The question is which of 13 films with (0001) faces has a surface energy of 0.5 J/m², within 0.1 J/m². The surface energy is calculated with r2SCAN in GPAW 26.7.0, one candidate at a time. For each candidate, the mean nearest-neighbour distance had already been calculated. These values are as follows.

```
candidate     crystal structure    film  mean nearest-neighbour distance (Å)
Cu2Sn3(0001)           P6_3/mmc  12.6 Å                                2.640
Al(0001)               P6_3/mmc   7.1 Å                                2.812
GaAs(0001)                 R-3m  13.3 Å                                2.457
Cu(0001)                    hcp  22.7 Å                                2.536
Li(0001)                    hcp  20.0 Å                                3.029
Ga(0001)                   R-3m  12.3 Å                                2.626
HfC(0001)              P6_3/mmc  11.6 Å                                2.220
Te(0001)                 P3_121   8.0 Å                                2.658
Cu3Sn(0001)            P6_3/mmc   6.4 Å                                2.629
Na3Bi(0001)            P6_3/mmc  14.4 Å                                3.156
B(0001)                    R-3m   4.2 Å                                1.703
CrSi2(0001)              P6_222   8.4 Å                                2.387
B6P(0001)                  R-3m   7.9 Å                                1.725
```

For films with (0001) faces, earlier calculations indicate that the surface energy is mostly lower where the mean nearest-neighbour distance is larger. The search made use of this.

For Na3Bi(0001), the first crystal calculated, the surface energy is 0.3 J/m². As the value is below the target, Li(0001) is chosen next for its smaller mean nearest-neighbour distance of 3.029 Å, and it gives 0.5 J/m². This crystal is therefore the one that was sought, and the search ended there.